The goal is an effective electron mass of 0.33 mₑ, within 0.03 mₑ, among 14 crystals of four elements. Each candidate is calculated in turn, using PBEsol in Quantum ESPRESSO.

Earlier calculations give the band gap of each candidate, listed below.

| candidate | band gap (eV) |
|---|---|
| Ga3In3As2P4 (Cm) | 0.3 |
| LiCd5O3F5 (R3m) | 0.8 |
| MgZnCd2O4 (Cmc2_1) | 0.5 |
| CaHfO2F2 (R3m) | 4.7 |
| Ba2CaB2O6 (R-3m) | 4.3 |
| LiRePb2O6 (Fm-3m) | 1.2 |
| MgCdSn2O6 (R3) | 1.7 |
| Ga7SbAs2P4 (Cm) | 0.7 |
| K3Ca2SbO6 (Fddd) | 2.9 |
| Ba3ZrTi2O9 (Pmm2) | 2.2 |
| LiAg3H4F8 (R-3m) | 1.8 |
| CsNaH2O2 (Pm) | 2.6 |
| Na2La2Ti3O10 (I4/mmm) | 2.1 |
| Zn2InPN4 (I-4) | 1.5 |

For crystals of four elements, earlier results mostly pair a larger band gap with a larger effective electron mass. Candidates are picked with this in mind.

We start with CaHfO2F2, which gives 1.61 mₑ.

With the result too high, we turn to Ga3In3As2P4, which has a smaller band gap (0.3 eV). Result: 0.04 mₑ.

A straight line through the last two results puts the target at a band gap of about 1.1 eV. Of the candidates left, LiRePb2O6 comes nearest with 1.2 eV, and it gives 0.70 mₑ.

The linear estimate from the last two results is a band gap of about 0.7 eV. Ga7SbAs2P4, with 0.7 eV, is nearest among those left and gives 0.07 mₑ.

A linear estimate based on the last two results gives a band gap of about 0.9 eV. Of the remaining crystals, LiCd5O3F5 is closest at 0.8 eV, and its result is 0.25 mₑ.

A band gap between 0.8 eV and 1.2 eV is what the results so far and the search rule ask for. None of the untried candidates has one, so the search closes without a hit. The nearest value was 0.25 mₑ, for LiCd5O3F5.